I looked for a density of states near the Fermi level of 0.44 states/eV per atom, within 0.04 states/eV per atom, among 14 crystals of space group Cmmm. Each candidate was calculated in turn, using WC in SIESTA 5.4.2. Before these runs, the structures were relaxed with a different method, PBE.

For guidance I used the mean atomic mass, which is known for all of them:

| candidate | mean atomic mass (u) |
|---|---|
| CoNiPdPt | 104.78 |
| TiRuO4 | 35.49 |
| MnFe3 | 55.62 |
| VWSi2Ge2 | 72.70 |
| Al2CoCuRu2 | 63.10 |
| VWO4 | 49.80 |
| TaWO4 | 71.46 |
| TiNbO4 | 34.13 |
| TiSi | 37.98 |
| TiTaO4 | 48.80 |
| AlCuH4 | 15.76 |
| Fe5Pt2Ru | 96.31 |
| Fe5CuPt2 | 91.62 |
| TiCrO4 | 27.31 |

Among crystals of space group Cmmm, a higher mean atomic mass mostly goes with a higher density of states near the Fermi level. That guides the choice here. I started with CoNiPdPt, which gave 1.23 states/eV per atom. The result was above the target. So I went to a lower mean atomic mass and chose VWO4 (49.80 u). That gave 0.46 states/eV per atom. That matches 0.44 states/eV per atom within the tolerance. This is the one. It took two runs.